# Screening crystals of space group Cc for a target band gap

Problem: find a crystal among 11 crystals of space group Cc with a band gap of 3.318 eV, within 0.100 eV. Method: calculate the band gap with r2SCAN in the unnamed code, candidate by candidate. We begin from earlier calculations, which give the following mean nearest-neighbour distance for the candidates.

| candidate | mean nearest-neighbour distance (Å) |
|---|---|
| Si3GeSn2N8 | 1.78 |
| Si3Sn3N8 | 1.80 |
| ZnSnSbP | 2.49 |
| Si3Ge3N8 | 1.75 |
| Si3Ge2SnN8 | 1.77 |
| ThPbI2Br4 | 2.93 |
| HfSi3Ge2N8 | 1.77 |
| ZrSi3Ge2N8 | 1.77 |
| Ni3PdGe4 | 2.37 |
| ThPbI5Br | 3.03 |
| NiPd3Ge4 | 2.45 |

The choice is guided by earlier results for crystals of space group Cc, in which a larger mean nearest-neighbour distance mostly comes with a smaller band gap.

The search starts with ZnSnSbP, which gives 0.533 eV.

This is too low, so the next candidate should have a smaller mean nearest-neighbour distance: Si3Ge2SnN8, with 1.77 Å. It gives 3.299 eV.

Si3Ge2SnN8 meets the target with 3.299 eV, after two runs.